One of 12 films with (110) faces that contain sulfur is wanted with an ionisation energy of 4.37 eV, within 0.10 eV. Candidates are calculated one at a time with PBEsol, using Quantum ESPRESSO.

Earlier calculations already provide the mean nearest-neighbour distance of each candidate, listed in the table below.

\begin{tabular}{lrrr}
\hline
candidate & crystal structure & film & mean nearest-neighbour distance (Å) \\
\hline
CdZnS2(110) & I-42d & 6.0 Å & 2.32 \\
PbS(110) & rock salt & 4.2 Å & 2.70 \\
Hg3SeS2(110) & – & 12 Å, Se at the surface & 2.51 \\
Pb3SeS2(110) & I4/mmm & 6.0 Å & 2.70 \\
CsKS(110) & half-Heusler & 8.2 Å & 3.24 \\
VGaS4(110) & Cmcm & 11.3 Å & 2.15 \\
YPbPS(110) & P4/mmm & 5.7 Å & 2.72 \\
CdS(110) & zinc blende & 6.2 Å & 2.47 \\
HgS(110) & zinc blende & 10.4 Å & 2.50 \\
TiS2(110) & I-42d & 5.7 Å & 2.27 \\
Ba3Ca2S5(110) & – & 11 Å, Ca at the surface & 2.94 \\
Pb5TeS4(110) & I4/m & 13.4 Å & 2.77 \\
\hline
\end{tabular}

Among films with (110) faces that contain sulfur, the mean nearest-neighbour distance and the ionisation energy tend to move in opposite directions in earlier results, so a larger mean nearest-neighbour distance points to a lower ionisation energy. This helps decide where to look.

The search starts with Hg3SeS2(110), which gives 5.25 eV. That is too high, so the next candidate should have a larger mean nearest-neighbour distance: Pb5TeS4(110), with 2.77 Å. It gives 4.33 eV. The result sits close enough to the target to settle the matter, and the search ends with this crystal after two runs.